## Finding a suitable longitudinal speed of sound among crystals of space group Pm-3m that contain selenium

We ask which of 9 crystals of space group Pm-3m that contain selenium has a longitudinal speed of sound of 2.943 km/s, within 0.080 km/s. The longitudinal speed of sound is calculated with PET-OMAD-S in UPET 0.3.1, one candidate at a time. We start from the mean atomic mass of the candidates, which is known and listed here.

```
candidate	mean atomic mass (u)
Pb4Te3Se	161
Y4Se3S	78
MgPb3Se4	120
K8Se3S	48
Sr4Te3Se	102
Li8Se3S	27
Na8SeO3	26
CdPb3Se4	131
La3YSe4	103
```

The choice of candidates is guided by earlier results for crystals of space group Pm-3m that contain selenium, in which a higher mean atomic mass usually came with a lower longitudinal speed of sound. For K8Se3S, the first candidate, the calculated longitudinal speed of sound is 3.591 km/s. This is too high, so a crystal with a higher mean atomic mass is chosen next: Y4Se3S, with a mean atomic mass of 78 u. It gives 4.611 km/s. Contrary to the expected tendency, Y4Se3S lies further from the target. The mean atomic mass alone does not decide the outcome, and we continue. Being above the target, this result leads us to Pb4Te3Se, which has a higher mean atomic mass of 161 u. The calculation returns 2.957 km/s. That crystal meets the target within the tolerance, so the search concludes here, having taken three runs.